The lattice parameter a of Ca3NCl3 (Pm-3m) depends on the pressure. The setting at which it reaches 5.311 Å, within 0.003 Å, is located here by calculations with PBE+D3(BJ) in VASP 6.6.1. Only the settings 0, 0.5, 1 and 2 GPa are accessible to calculation.

A first calculation at 0 GPa yields 5.340 Å. At this stage the result is too high. It is known that pressure usually shortens the lattice parameters, and the search therefore moves to 0.5 GPa, where the value is 5.324 Å. According to a straight line through the last two points, the target lies at about 0.91 GPa. Of the available settings, 1 GPa is nearest. It yields 5.309 Å. The deviation from the target is within the tolerance, and the search ends here.

A complete list of the runs, arranged in the order in which they were made, is given below.

| pressure (GPa) | a (Å) |
|---|---|
| 0 | 5.340 |
| 0.5 | 5.324 |
| 1 | 5.309 |